**Tuning the band gap of Li8HfO6 (R-3) by biaxial strain in the (0001) plane**

At which biaxial strain in the (0001) plane does Li8HfO6 (R-3) reach a band gap of 5.489 eV, within 0.010 eV? We answer this with PBEsol calculations in ABINIT 10.8.3. Runs can only be done at -1.5, 0, +1.5 and +3 %.

The first run, at 0 %, gives 5.461 eV. Since the result falls short and a single run cannot show the direction, we probe +3 %. The result is 5.230 eV. Since the value moved away, we try −1.5 % instead, which yields 5.489 eV. Since this falls within the tolerance, no further run is needed.